Target: a band gap of 2.1 eV (within 0.1 eV) among 8 crystals with the rock-salt structure that contain oxygen. Candidates are calculated one at a time with PBE using VASP. The mean atomic mass is already known for each candidate:

| candidate | mean atomic mass (u) |
|---|---|
| NiO | 37.35 |
| CdO | 64.20 |
| SrO | 51.81 |
| PbO | 111.60 |
| MnO | 35.47 |
| SnO | 67.35 |
| CuO | 39.77 |
| BaO | 76.66 |

Earlier results for crystals with the rock-salt structure that contain oxygen show that those with a higher mean atomic mass mostly have a larger band gap. This trend guides the choice of candidates, and it applies only to crystals with the rock-salt structure that contain oxygen.

A first calculation for NiO yields 0.0 eV. Too low: the search moves to a higher mean atomic mass, choosing BaO (76.66 u). The result is 2.1 eV. This crystal is the one sought, and the search ends after two runs.